The volume per atom at which the band gap of CaS (rock salt) reaches 2.49 eV within 0.01 eV is sought. It is determined by BLYP calculations with the unnamed plane-wave code. Results can be obtained at 23.445, 24.2, 24.684 and 25.167 Å³ and at no intermediate or additional settings.

The first run, at 25.167 Å³, gives 2.61 eV. With the end of the range already tried and found too high, the remaining settings all lay on one side. Of these, 24.2 Å³ was chosen next. It gave 2.54 eV. A linear estimate from the last two runs puts the target near 23.51 Å³. At 23.445 Å³, the closest setting available, 2.49 eV is obtained. This is within the tolerance, and the search ends.